Our task is to find the pressure at which Ta2WMoN4 (P3m1) has a lattice parameter c of 11.6034 Å, within 0.0040 Å. We shall do this by running r2SCAN calculations in VASP. Runs are possible at 0, 2, 4 and 8 GPa, and at no other settings in between or beyond these.

At 0 GPa, the first run comes out at 11.6218 Å.

With the value currently too high, we can use the fact that pressure usually shortens the lattice parameters. This points us to 2 GPa, which gives 11.6032 Å.

This is within the tolerance, so the search ends here.